### The mean nearest-neighbour distance of crystals of space group I4_1md: a search for a wanted value

Here we search 10 crystals of space group I4_1md for a mean nearest-neighbour distance of 1.991 Å, allowing 0.030 Å. The calculations use PBEsol in VASP 6.6.1 and treat one candidate at a time. Each candidate comes with a known mean atomic mass, listed here.

```
candidate  mean atomic mass (u)
TaMoO4                     56.8
In2Se3                     93.3
LaIrP                     120.7
Al2Se3                     58.2
YAgSeO                     72.9
Ga2TeSe2                   85.0
Ga2Se3                     75.3
Bi2Te3                    160.2
WGeO4                      53.4
YAlGe                      62.8
```

The choice is guided by what earlier results show for crystals of space group I4_1md. Within this group, a higher mean atomic mass mostly comes with a larger mean nearest-neighbour distance.

We begin with Al2Se3, which gives 2.375 Å. We are above the target, and a crystal with a lower mean atomic mass comes next: WGeO4, at 53.4 u. Its result is 1.971 Å. This crystal is the one we were looking for, so the search ends here.